## Tuning the strain normal to the plane of LaYGa4Pt4 (P4mm) through the biaxial strain in the (001) plane

The aim of this part of the work was to locate the biaxial strain in the (001) plane for which the strain normal to the plane of LaYGa4Pt4 (P4mm) equals 1.94 % within a tolerance of 0.30 %. The calculations were carried out with PBEsol in the unnamed plane-wave code. Since runs are possible only at -2, -1, +1 and +2 %, the answer is restricted to these values.

The first calculation, at +1 %, gives −1.39 %. It is known that a crystal that is stretched in a plane usually gets thinner across it. As the current result was too low, this pointed to −1 % as the next setting, and the run there gave 1.27 %. The last step moved the value in the right direction but not far enough, so we continued to −2 %, which gives 2.62 %. No available setting reached the target of 1.94 % within the tolerance. Although it lies between the results for the adjacent settings −2 % and −1 %, both miss it, with −1 % coming closest at 1.27 %. A straight line between the two results would reach the target at about −1.5 %.